At which share of Bi replaced by Sb does the lattice parameter b of Bi2TeSe2 (single layer) reach 7.18 Å, within 0.01 Å? Calculations with PBE in GPAW 26.7.0 are used to find out. For this, the options are 0, 25, 50, 75 and 100 %, with nothing outside that list.

First up is 25 %, giving 7.34 Å.

The value is too high so far. One run is not enough to tell which direction helps, so we try 75 % next, which gives 7.25 Å.

Still not far enough, although the direction was right. At 100 %, the result is 7.18 Å.

That falls within tolerance, which finishes the search in three runs.